The aim is to find the biaxial strain in the (0001) plane that brings the density of Zr4N3 (R3m) to 6.94 g/cm³ within 0.01 g/cm³, using MACE-MPA-0 calculations performed in MACE. The available runs are restricted to the settings -1.6, -0.8, 0, +0.8 and +1.6 %.

At 0 %, the first run yields 6.87 g/cm³.

As the current value is too low and stretching a crystal usually lowers its density, the search moves to -0.8 %. The result there is 6.94 g/cm³. The result agrees with the target of 6.94 g/cm³ within the tolerance, so no further run is needed.